The question is which of 11 crystals that contain nickel has a degree of spin polarisation near the Fermi level of 91.23 %, within 2.00 %. We calculate the degree of spin polarisation near the Fermi level with AM05 in Quantum ESPRESSO, one candidate at a time. Before these calculations, the crystal structures had already been relaxed with PBEsol.

What we already know for every candidate is the mean atomic mass, listed here.

| candidate | mean atomic mass (u) |
|---|---|
| La2NiGeO6 (P4/mmm) | 51 |
| FeNiPd2 (P2/m) | 82 |
| FeCo2Ni (P2/m) | 58 |
| Mn3Ni2PtSb3 (P3m1) | 94 |
| CoNiPt2 (R3m) | 127 |
| La2NiSnO6 (P4/mmm) | 55 |
| CrNiTe2 (P-3m1) | 91 |
| FeNiB2 (Amm2) | 34 |
| CrNiO3 (R3c) | 32 |
| Fe2Ni3Pt3 (P-4m2) | 109 |
| AlGaNi6 (P4/mmm) | 56 |

Among crystals that contain nickel, a higher mean atomic mass has mostly gone with a higher degree of spin polarisation near the Fermi level in earlier results, so we can use the mean atomic mass as a guide.

For the first run we take FeNiPd2 and get 69.46 %. The result is below the target, so we pick a crystal with a higher mean atomic mass, namely Mn3Ni2PtSb3 at 94 u, and get 89.91 %. Since the result is within the tolerance of the target value, this is the crystal we wanted.